Calculations with r2SCAN in VASP 6.6.1 are used to find, among 9 films with (100) faces that contain tellurium, one whose ionisation energy is 5.534 eV within 0.050 eV. Candidates are taken one at a time. The structures used had previously been relaxed with PBEsol. Earlier calculations provide the band gap of every candidate, as listed in the following table.

| candidate | crystal structure | film | band gap (eV) |
|---|---|---|---|
| GaInTe5(100) | I-4 | 11.9 Å | 1.200 |
| CuBiTeO(100) | P4/nmm | 8.0 Å | 0.238 |
| In2Te5(100) | I4/m | 12.0 Å | 1.217 |
| Sc2GeTe4(100) | I-4m2 | 14.6 Å | 0.645 |
| Pb5TeSe4(100) | C2/m | 12.6 Å | 0.865 |
| LaSbTe(100) | – | 9 Å, Te at the surface | 0.321 |
| CdCu2SiTe4(100) | I-42m | 12.2 Å | 0.691 |
| BaAl2Te4(100) | I422 | 16.9 Å | 2.074 |
| CdPb3Te4(100) | C2/m | 14.6 Å | 1.047 |

Among films with (100) faces that contain tellurium, a larger band gap has mostly gone with a higher ionisation energy in earlier results, and the choice of candidates is guided by this. For CuBiTeO(100), the first candidate, the ionisation energy comes out at 3.865 eV. Since the result falls short of the target, BaAl2Te4(100) is chosen next for its larger band gap of 2.074 eV. Its value is 5.634 eV. The value is too high. A crystal with a smaller band gap is taken next, GaInTe5(100) (1.200 eV), and gives 5.563 eV. The crystal sought has therefore been found, after three runs.